Finding the biaxial strain in its plane at which Sb2Se3 (single layer) reaches a given band gap

I looked for the biaxial strain in its plane at which the band gap of Sb2Se3 (single layer) comes to 0.697 eV, within 0.010 eV, using PBEsol in Quantum ESPRESSO 7.5. Runs are possible only at 0, +1, +2 and +4 %.

At 0 %, the first run gives 0.728 eV.
With the first run at the limit of the range giving a value that was too high, every remaining setting lies on one side of it. Next in line was +1 %, which gave 0.677 eV.
Between the neighbouring settings 0 % and +1 %, the result crosses 0.697 eV, but neither one is within the tolerance. So no available setting meets the target. The closest result is 0.677 eV, from +1 %. Linear interpolation puts 0.697 eV at about +0.6 %.